Thickness of a film with (111) faces as a means of adjusting the minimum direct gap of Li2O (antifluorite)

The aim was to find the thickness of a film with (111) faces that brings the minimum direct gap of Li2O (antifluorite) to 7.764 eV, within 0.004 eV. The calculations used GLLB-SC in GPAW 26.7.0. The crystal structures had been relaxed beforehand with a different method, PBE. Only the settings 5.3, 10.7, 16 and 21.4 Å can be computed.

The starting point was 21.4 Å, which gave 7.776 eV. The search began at an extreme setting. That run gave a value above the target. All remaining candidates therefore lie on one side. The next run, at 16 Å, gives 7.766 eV. This lies within the tolerance of the target value. No further runs are needed.